### GeSe2 (I-42d): determination of the share of Se replaced by S that yields a specified volume per atom

The target is a volume per atom of 26.77 Å³ ± 0.20 Å³ for GeSe2 (I-42d). The share of Se replaced by S is varied, and each setting is evaluated with PBEsol in GPAW. The runs are restricted to the settings 0, 25, 50, 75 and 100 %.

The search was started at 25 %, where a value of 25.90 Å³ was obtained.

Being below the target, this value calls for a second run to show which way to go. At 50 %, 25.06 Å³ was obtained.

As the value moved away from the target, a setting on the opposite side, 0 %, was tried next, yielding 26.67 Å³.

The target of 26.77 Å³ is thereby met within the tolerance, and the search was stopped.